Locating a wanted volume per atom among crystals that contain oxygen

One candidate at a time, BEEF-vdW calculations in VASP give the volume per atom of 10 crystals that contain oxygen, with the aim of reaching 17.70 Å³ within 0.40 Å³. For every candidate, the mean atomic mass is known in advance. The values are as follows.

| candidate | structure | mean atomic mass (u) |
|---|---|---|
| SnO2 | rutile | 50.24 |
| HfO2 | rutile | 70.16 |
| Al2O3 | R-3c | 20.39 |
| SnO | P4/nmm | 67.35 |
| Ca3PbO | Pm-3m | 68.69 |
| MgO2 | Pa-3 | 18.77 |
| Cu2O | Pn-3m | 47.70 |
| NiO | rock salt | 37.35 |
| CdO | rock salt | 64.20 |
| TiO2 | P4_2/mnm | 26.62 |

Since earlier results for crystals that contain oxygen show a higher mean atomic mass mostly going with a larger volume per atom, the mean atomic mass is used to guide the choice. The first result is that of Al2O3: 8.76 Å³. The result lies below the target. The next candidate therefore has a higher mean atomic mass: CdO, at 64.20 u, which gives 13.91 Å³. With the value too low, a candidate with a higher mean atomic mass follows. Ca3PbO, whose mean atomic mass is 68.69 u, gives 23.66 Å³. According to a straight line through the last two results, a mean atomic mass of about 65.95 u should meet the target. The closest of the remaining crystals is SnO, with 67.35 u, which gives 19.74 Å³. Taken together, the results so far and the rule that guided the search place the mean atomic mass of the wanted crystal between 64.20 u and 67.35 u. None of the candidates still untried falls within that interval, so the search ends here after four runs. The closest result was that of SnO, at 19.74 Å³.